The target is a volume per atom of 12.967 Å³ for CoNiSi4 (P4/mmm), within 0.005 Å³. To find the strain along [001] under uniaxial stress that gives it, runs with PET-OMat-S in UPET were made. Only the following settings are available for the runs: -2, -1, 0, +1 and +2 %.

The first run, at 0 %, gives 12.940 Å³.

Because stretching a crystal usually gives it more volume, a value that is too low calls for a move toward +1 %. The run there gives 12.965 Å³. The target of 12.967 Å³ is met within the tolerance, and no further runs are needed.